### Search among crystals of three elements for a crystal with a given volume per atom

The aim is to find, among 10 crystals of three elements, a crystal whose volume per atom is within 0.700 Å³ of 13.774 Å³. Each candidate is calculated in turn with PBEsol in VASP 6.6.1.

The table gives the known mean atomic mass of each candidate.

| candidate | mean atomic mass (u) |
|---|---|
| CoNiSn2 (Pnnm) | 89 |
| LaIn2Fe (Cmmm) | 106 |
| AlIn2Sb3 (I-4m2) | 104 |
| HfPbO3 (Amm2) | 87 |
| GeSnO3 (Amm2) | 48 |
| In5As2P3 (Imm2) | 82 |
| Si3Sn3C4 (P1) | 49 |
| AlB4N5 (R3m) | 14 |
| Sc3HfB8 (P6/mmm) | 33 |
| ScAgSn (P-62m) | 91 |

For crystals of three elements, earlier results indicate that the volume per atom is mostly larger where the mean atomic mass is higher. This guides the choice.

1. For the first candidate, In5As2P3, the volume per atom is 26.490 Å³.
2. Being too high, the result calls for a lower mean atomic mass. Sc3HfB8, with 33 u, gives 9.806 Å³.
3. From the last two results, a straight line suggests a mean atomic mass of about 45 u. GeSnO3, with 48 u, is nearest among the rest and gives 13.350 Å³.

This crystal matches the target of 13.774 Å³ within tolerance and is the one sought, found after three runs.